The question is which of 17 crystals that contain gallium has an effective electron mass of 0.11 mₑ, within 0.01 mₑ. The effective electron mass is calculated for one candidate at a time with optB88-vdW in SIESTA 5.4.2.

The minimum direct gap of every candidate is known from earlier calculations. It is listed below.

| candidate | structure | minimum direct gap (eV) |
|---|---|---|
| LaGaO3 | cubic perovskite | 3.51 |
| GaAgO2 | R-3m | 1.56 |
| Ga2InN3 | I-4m2 | 0.54 |
| Ga3InB2N6 | P3m1 | 0.95 |
| GaBN2 | R3m | 3.29 |
| GaBiO3 | cubic perovskite | 1.89 |
| Al2GaInN4 | Pm | 1.69 |
| Al2GaInP4 | Pm | 1.47 |
| ScGa2N3 | I-4m2 | 2.27 |
| GaBP2 | P-4m2 | 0.92 |
| GaBiTeSe2 | Cm | 0.66 |
| YGaIn2N4 | Pm | 0.68 |
| GaInS2 | P-6m2 | 0.71 |
| Ga3InSe2S2 | P3m1 | 0.66 |
| LuAlGa2S6 | R3 | 1.05 |
| Zn2GaPN4 | I-4 | 2.96 |
| Ga3InSeS3 | P3m1 | 0.81 |

This search draws on earlier results for crystals that contain gallium. In those, the effective electron mass was mostly larger when the minimum direct gap was larger. The next candidate is chosen accordingly. For Ga3InSeS3, the first candidate, the effective electron mass is 0.14 mₑ. This is above the target. The next candidate should have a smaller minimum direct gap. The choice is Ga2InN3 (0.54 eV), which gives 0.07 mₑ. If the last two results are joined by a straight line, the target corresponds to a minimum direct gap of roughly 0.69 eV. Among those not yet calculated, YGaIn2N4 (0.68 eV) is nearest, and the result is 0.11 mₑ. The crystal matches the target within the tolerance. No further candidates are needed.